Which of 11 crystals that contain magnesium has a refractive index of 1.4, within 0.1? We calculate the refractive index for one candidate at a time with PBE in the unnamed code.

The table below shows the band gap of each candidate, as found in earlier calculations.

```
candidate        structure  band gap (eV)
CaMg2N2              P-3m1           2.02
MgSe           zinc blende           2.55
Mg3TeS2               P3m1           1.31
Sr2MgWO6              I4/m           3.04
Mg2SiO4             spinel           4.77
Na2MgC2O6              R-3           4.49
Mg2ZnO3              P-3m1           2.91
MgF2              P4_2/mnm           6.83
Mg3Zn3TeSe3S2         P31m           1.63
MgSe             rock salt           1.77
SrMgF4              Cmc2_1           6.70
```

For crystals that contain magnesium, earlier results show that a larger band gap mostly goes with a lower refractive index. This guides the choice.

Starting with CaMg2N2, we obtain 2.4.

The result exceeds the target, so a larger band gap is needed. MgF2 has 6.83 eV and gives 1.4.

This crystal fits. No further candidate is needed.